### Progress on finding the biaxial strain in the (10-10) plane that gives Sc2InN3 (P-3m1) the wanted strain normal to the plane

For Sc2InN3 (P-3m1) we set out to find the biaxial strain in the (10-10) plane at which its strain normal to the plane reaches -0.558 %, within 0.100 %, by calculation with PBEsol in the unnamed plane-wave code. The set of settings we were able to run comprises -2, -1, +1 and +2 % and nothing else.

A first run at -1 % yielded 0.554 %. Since a crystal that is stretched in a plane usually gets thinner across it, and the value found so far was too high, the search shifted to +1 %, where the result was -0.536 %. That is close enough to the target of -0.558 %, and no further runs were needed.